The target is an in-plane stress of 1.95 GPa for LaAuGe (P6_3mc), with a tolerance of 0.20 GPa. The setting varied is the biaxial strain in the (0001) plane. Each run uses r2SCAN in the unnamed plane-wave code. Calculations are available only at -1.5, -0.75, +0.75 and +1.5 %.

The starting point is +1.5 %. There the value is 2.42 GPa. A result that is too high calls for a change of setting. The change is chosen because more stretching needs more tensile stress. -0.75 % is taken next. It yields -1.09 GPa. The target lies between the results at -0.75 % and +1.5 %. The next run is at +0.75 %, between the two. It gives 1.25 GPa. Between +0.75 % and +1.5 % there is no further setting. Their results enclose the target of 1.95 GPa. Neither lies within the tolerance. +1.5 % is closest, with 2.42 GPa. The target would be reached at about +1.20 % on a straight line.